Goal: an effective hole mass of 0.196 mₑ (tolerance 0.030 mₑ) among 15 crystals that contain nitrogen. Method: r2SCAN in VASP, one candidate per run.

The minimum direct gap of each candidate is known from earlier calculations and is listed below.

| candidate | minimum direct gap (eV) |
|---|---|
| TaPbNO2 (P4/mmm) | 0.9 |
| La3Ti2N3O4 (I-4m2) | 1.4 |
| Sc3Al2InN6 (Pmm2) | 1.4 |
| In5BN6 (P31m) | 0.4 |
| Hf5SiN8 (F-43m) | 1.6 |
| YScIn2N4 (Pm) | 1.6 |
| Y6ScInN8 (P2/m) | 0.9 |
| Ga5P4N (Imm2) | 0.7 |
| Sc3Al2GaN6 (Amm2) | 2.2 |
| AlB3As2N2 (Cm) | 0.4 |
| Y3AlInN5 (R3m) | 1.9 |
| La3GeN3O2 (Fmm2) | 2.4 |
| NaSbN2 (R-3m) | 2.5 |
| Sc6AlInN8 (C2/m) | 1.0 |
| HfPbN2 (P4/nmm) | 1.0 |

For crystals that contain nitrogen, earlier results show that a larger minimum direct gap mostly goes with a larger effective hole mass, and I choose the next candidate on that basis. I started with La3Ti2N3O4 and obtained 0.630 mₑ. The result is above the target. Next came TaPbNO2, with a smaller minimum direct gap of 0.9 eV, which gave 0.339 mₑ. The two latest results, joined by a straight line, point to a minimum direct gap of roughly 0.7 eV. I chose Ga5P4N, whose minimum direct gap of 0.7 eV is closest, and got 0.340 mₑ. For Ga5P4N the value moved the wrong way, so the minimum direct gap is only a rough guide. The search continued. To bring the value down, I picked In5BN6, with a smaller minimum direct gap (0.4 eV), and got 0.183 mₑ. That matches the target of 0.196 mₑ within the tolerance, so this is the crystal I was after.